Question: at what pressure is the density of Al2Pt (antifluorite) equal to 7.909 g/cm³, within 0.010 g/cm³? Method: PET-OMat-S calculations with UPET. Keep in mind that runs can be done at 0, 1.5, 3 and 4.5 GPa and nowhere in between.

Start with 0 GPa: the result is 7.820 g/cm³.

So far the result is too low. We know that pressure raises the density, so we move to 1.5 GPa and get 7.914 g/cm³.

The result is within the tolerance, so no more runs are needed. The search took two runs.

For exactly 7.909 g/cm³, interpolation between the runs gives about 1.42 GPa.